This search runs through 11 crystals that contain carbon one at a time, calculating the density with r2SCAN in the unnamed plane-wave code, until one gives 3.031 g/cm³ within 0.400 g/cm³.

Candidates, with their mean atomic mass as already known:

| candidate | mean atomic mass (u) |
|---|---|
| TaMoC2 (Pmm2) | 75.23 |
| Hf2Ta3NbC6 (Pm) | 88.73 |
| Mn2FeP6C6 (P-31m) | 28.24 |
| GePbC2 (P3m1) | 75.96 |
| Ti2CO (R-3m) | 30.94 |
| Si3C (P2_1/m) | 24.07 |
| HfTiC2 (R-3m) | 62.59 |
| Ta2WCN2 (Amm2) | 97.63 |
| K4ZrCO6 (Imm2) | 29.64 |
| V2AlC (R3m) | 35.22 |
| ZrTa3Al2C2 (P3m1) | 89.01 |

For crystals that contain carbon, earlier results link a higher mean atomic mass to a higher density in most cases. Candidates are chosen with this in mind.

The search starts with Ti2CO, which gives 5.143 g/cm³.

The result exceeds the target. Next comes Si3C, whose mean atomic mass is lower at 24.07 u. Result: 2.583 g/cm³.

By a linear estimate, the target corresponds to a mean atomic mass of about 25.27 u. Among the remaining crystals, Mn2FeP6C6 at 28.24 u is closest. It gives 2.803 g/cm³.

The crystal meets the criterion, so no further candidate is needed. Total: three runs.